Using PBEsol in VASP, we calculated the mean nearest-neighbour distance of one candidate at a time, looking among 11 crystals of two elements for a value of 1.81 Å within 0.04 Å. The known mean atomic mass of each candidate is given below.

| candidate | structure | mean atomic mass (u) |
|---|---|---|
| SiO2 | P3_121 | 20.0 |
| HgO | rock salt | 108.3 |
| TiO2 | P1 | 26.6 |
| TaAl | P-3m1 | 104.0 |
| Sb2Se5 | Fdd2 | 91.2 |
| VP | NiAs type | 41.0 |
| V2Si | P6_3/mmc | 43.3 |
| TiMn2 | P6_3/mmc | 52.6 |
| Nb2W3 | R-3m | 147.5 |
| Ta5N6 | P6_3/mcm | 89.9 |
| TaGe | Pm | 126.8 |

Earlier data on crystals of two elements showed a higher mean atomic mass mostly paired with a larger mean nearest-neighbour distance. The next candidate was chosen with this in mind.

The search started with Sb2Se5. Its mean nearest-neighbour distance was 2.47 Å. Being too high, the result led to the choice of SiO2, a crystal with a lower mean atomic mass of 20.0 u, which yielded 1.62 Å. The linear estimate from the last two runs was a mean atomic mass of about 35.9 u. Among the crystals left, VP, at 41.0 u, was nearest, and its calculation gave 2.37 Å. A straight line through the last two results put the target at a mean atomic mass of about 25.3 u. Of the remaining candidates, TiO2 came nearest, at 26.6 u, and gave 1.81 Å. This crystal met the target within the tolerance, and the search ended after four runs.